Using PBE+D3(BJ) in GPAW 26.7.0, we calculate the formation energy of 10 crystals that contain zirconium one by one until a value of -0.749 eV/atom, within 0.040 eV/atom, is found. For each candidate, the mean atomic mass is available in advance, as listed below.

```
candidate            mean atomic mass (u)
ZrSe2 (P4_2/nmc)                       83
ZrTaSe4 (P2/m)                         98
Zr2Br7Cl (P1)                          78
ZrSeS (C2/m)                           67
ZrGe2SnSe8 (Pmm2)                      82
ZrHf3N4Cl4 (Cm)                        69
ZrNbW2Se8 (P3m1)                       99
LiZr3Se6 (P-3m1)                       75
ZrHfBr7Cl (P1)                         86
ZrHf4Ti3S16 (P-3m1)                    61
```

For crystals that contain zirconium, earlier results indicate that the formation energy is mostly higher where the mean atomic mass is higher. This trend guides the search.

The first candidate is ZrHf3N4Cl4, with a calculated formation energy of -1.944 eV/atom.

This is below the target, so a crystal with a higher mean atomic mass is next: ZrNbW2Se8, with 99 u. It gives -0.746 eV/atom.

This crystal meets the target, and no further candidates are examined.